The task: find, among 11 crystals of space group P4/mmm, a crystal whose transverse speed of sound comes within 0.070 km/s of 3.262 km/s. MACE computes one candidate after the other with MACE-MPA-0. Each candidate's mean nearest-neighbour distance comes from earlier calculations and appears in the table below.

```
candidate   mean nearest-neighbour distance (Å)
LaMg2Mn                                   2.976
La3TiAl2O9                                2.068
SrHfZn2                                   2.998
NiCu                                      2.516
NiPdSn4                                   2.771
Ba2NbFeO6                                 2.181
Sr2GePbO6                                 2.126
Ba2TaIrO6                                 2.188
ZrZn2Ga                                   2.849
Al5CoRu4                                  2.576
TiGa                                      2.811
```

For crystals of space group P4/mmm, earlier results link the two properties in opposite directions: where the mean nearest-neighbour distance is larger, the transverse speed of sound is mostly lower. That pattern steers the search.

For SrHfZn2, the first candidate, the calculation returns 2.102 km/s.

Too low. We turn to NiCu, whose mean nearest-neighbour distance is smaller at 2.516 Å, and obtain 2.682 km/s.

The result falls short. The next candidate, Ba2TaIrO6, has a smaller mean nearest-neighbour distance of 2.188 Å and yields 2.872 km/s.

To raise the value, we try La3TiAl2O9, with a mean nearest-neighbour distance of 2.068 Å, which is smaller. It returns 4.154 km/s.

A linear estimate from the last two results points to a mean nearest-neighbour distance near 2.151 Å. The closest candidate left is Sr2GePbO6, at 2.126 Å, which yields 3.278 km/s.

The result meets the target of 3.262 km/s, so this crystal is the answer.